Which of 16 crystals with the half-Heusler structure has an elastic constant C44 of 11.34 GPa, within 2.00 GPa? The elastic constant C44 is calculated for one candidate at a time with PET-OMAD-S in UPET.

Values of the mean nearest-neighbour distance, known from earlier calculations, are listed for all candidates below.

| candidate | mean nearest-neighbour distance (Å) |
|---|---|
| MgCdGe | 2.7634 |
| AlCuRu | 2.4269 |
| ScCuSn | 2.6620 |
| NaSrP | 3.0260 |
| YZnPb | 2.8837 |
| HfPdSi | 2.5983 |
| MgNiAs | 2.4803 |
| ZrRuSb | 2.7130 |
| NbRuSb | 2.6510 |
| YPtAs | 2.7462 |
| YNiBi | 2.7674 |
| MgZnSn | 2.7462 |
| TiIrSb | 2.6495 |
| MgAuSb | 2.7939 |
| ZrPdSn | 2.7303 |
| ZrAlAu | 2.7081 |

Earlier results for crystals with the half-Heusler structure show that those with a larger mean nearest-neighbour distance mostly have a lower elastic constant C44. This relation guides the choice of the next candidate.

Calculation begins with ZrRuSb, which gives 18.75 GPa.

Being too high, the last result points to a larger mean nearest-neighbour distance. YNiBi, with 2.7674 Å, is calculated next and gives 45.03 GPa.

YNiBi does not follow the expected trend: its result lies further from the target. This shows that mean nearest-neighbour distance is not all that counts. The search continues. Since the value exceeds the target, the next candidate has a larger mean nearest-neighbour distance. This is NaSrP (3.0260 Å), which yields 10.19 GPa.

This is the crystal that was sought, and the search ends here.